We have 9 crystals of space group I4_1/amd that contain oxygen and want the one whose minimum direct gap is 3.337 eV, give or take 0.200 eV. Each candidate is calculated separately with PW91 in SIESTA. For each candidate, the mean nearest-neighbour distance is known from earlier work. The table lists them.

```
candidate	mean nearest-neighbour distance (Å)
SnSiO4	1.74
LiBiO2	2.39
LiLuO2	2.21
YPO4	1.69
HfO2	2.07
HfSiO4	1.73
ZrSiO4	1.73
BaAg2O2	2.20
YVO4	1.82
```

For crystals of space group I4_1/amd that contain oxygen, previous results suggest that the mean nearest-neighbour distance and the minimum direct gap tend to move in opposite directions. So a candidate with a larger mean nearest-neighbour distance is likely to have a smaller minimum direct gap.

The calculation for HfO2, the first candidate, gives 4.570 eV. We are above the target, so I chose LiLuO2, which has a larger mean nearest-neighbour distance (2.21 Å). The calculation gives 3.946 eV. Drawing a straight line through the last two points, the target sits near a mean nearest-neighbour distance of 2.35 Å. The closest remaining crystal is LiBiO2, at 2.39 Å, which gives 0.636 eV. So the search ends without a hit. Going by the results so far and the rule that guided the search, the crystal we want should have a mean nearest-neighbour distance between 2.21 Å and 2.39 Å, but none of the candidates left untried falls in that window. The closest we got was LiLuO2's, at 3.946 eV, after three runs.